For MoSe2 (P6_3/mmc), we seek the number of layers that yields a band gap of 0.92 eV to within 0.04 eV, by means of PBE calculations in GPAW. The crystal structures had previously been relaxed with PBE+D3(BJ). The settings considered here are limited to 1, 2, 3 and 5 layers.

The first calculation, at 1 layer, gives 1.54 eV. The starting setting lay at the end of the available range and produced a value that was too high. Only settings on one side are thus admissible, and 3 layers, tested next, gives 0.92 eV. The search is complete: 3 layers gives 0.92 eV, meeting the target after two runs.